Which of 10 films with (10-10) faces that contain tellurium has an ionisation energy of 5.30 eV, within 0.04 eV? The ionisation energy is calculated with PBE in the unnamed plane-wave code, one candidate at a time.

The following table gives the mean nearest-neighbour distance for every candidate, taken from earlier calculations.

```
candidate             crystal structure                    film  mean nearest-neighbour distance (Å)
MgTe(10-10)                           –  7 Å, Te at the surface                                2.935
Cd6TeSe2S3(10-10)                  P31m                  19.5 Å                                2.587
Mg2TeS(10-10)                         –   7 Å, S at the surface                                2.762
TlBiTe2(10-10)                     R-3m                   5.3 Å                                3.031
Zn3Cd3TeSe3S2(10-10)               P31m                   6.3 Å                                2.424
Mg2TeSe(10-10)                        –  7 Å, Se at the surface                                2.826
Mg6Te2SeS3(10-10)                  P31m                  12.8 Å                                2.500
HgTe(10-10)                      P3_221                   5.5 Å                                2.893
SnPb2Te2Se(10-10)                 P-3m1                   7.8 Å                                2.976
CdPbTe2(10-10)                     R-3m                   7.8 Å                                2.917
```

For films with (10-10) faces that contain tellurium, earlier work suggests a general tendency: where the mean nearest-neighbour distance is larger, the ionisation energy is mostly lower. The search makes use of this.

The first candidate is MgTe(10-10), whose ionisation energy comes out as 5.64 eV.

Too high, then. Moving to a larger mean nearest-neighbour distance leads to TlBiTe2(10-10) (3.031 Å), for which the calculation returns 4.69 eV.

A linear estimate from the last two results gives a mean nearest-neighbour distance of about 2.969 Å. SnPb2Te2Se(10-10) is nearest among those left. Its mean nearest-neighbour distance is 2.976 Å, and it gives 4.73 eV.

The results gathered so far, read alongside the guiding rule, place the mean nearest-neighbour distance of the sought crystal somewhere between 2.935 Å and 2.976 Å. No untested candidate sits within those bounds, and so the search ends here. The closest value came from MgTe(10-10), with 5.64 eV.